This section identifies which of 14 crystals that contain aluminium has an elastic constant C44 of 103 GPa, within 4 GPa. The elastic constant C44 is calculated for one candidate at a time with PET-OMat-S in UPET. Earlier calculations give the formation energy of each candidate, as listed in the following table.

```
candidate    structure  formation energy (eV/atom)
HfNbAlC          P-3m1                      -0.626
TiAlN2          P4/mmm                      -1.362
Al4Te3            R-3m                      -0.112
Al4In2As5P        P3m1                      -0.140
AlInAs2          P-4m2                      -0.343
Al3GaB2P6         P31m                      -0.345
Ti2Al3NiRu4       P4mm                      -0.700
Al2Ni3Cu3         R-3m                      -0.292
InAlSb2            R3m                      -0.111
AlHgSbS            R3m                      -0.263
TiAlAgRu         I-4m2                      -0.283
Al2GaSbAs2       I-4m2                      -0.295
GaAlAs2           P3m1                      -0.402
Al4NiRu           R-3m                      -0.375
```

Among crystals that contain aluminium, a higher formation energy has in earlier results mostly gone together with a lower elastic constant C44, and the selection follows this relation.

1. For the first candidate, Al2Ni3Cu3, the calculation gives 38 GPa.
2. Since the result is too low, Ti2Al3NiRu4 is chosen next for its lower formation energy (-0.700 eV/atom). Its calculation yields 85 GPa.
3. The value lies below the target. The search therefore moves to TiAlN2, with a lower formation energy of -1.362 eV/atom, and obtains 145 GPa.

The search ended without a match. The results so far and the rule that guided the search place the wanted crystal at a formation energy between -1.362 eV/atom and -0.700 eV/atom, but none of the untried candidates lies in that range. The closest result was that of Ti2Al3NiRu4, at 85 GPa.